This search looks for the pressure at which the mean nearest-neighbour distance of ZnO (zinc blende) comes to 1.9514 Å, to within 0.0040 Å. Rigid-ion Morse calculations, run in LAMMPS 22 Jul 2025. The available settings are 0, 5, 10 and 15 GPa, and no others can be run.

Starting at 0 GPa: 1.9635 Å.

Current result: too high. Because pressure usually brings the atoms closer together, 10 GPa is the setting to try next. The run gives 1.9271 Å.

Straight-line estimate: 3.3 GPa. Next run at 5 GPa, the nearest available, returns 1.9438 Å.

No setting meets the target. 0 GPa and 5 GPa are neighbours, and 1.9514 Å lies between their results, but neither result is within tolerance. The closest is 5 GPa at 1.9438 Å. A straight line between the two results reaches 1.9514 Å at about 3.1 GPa.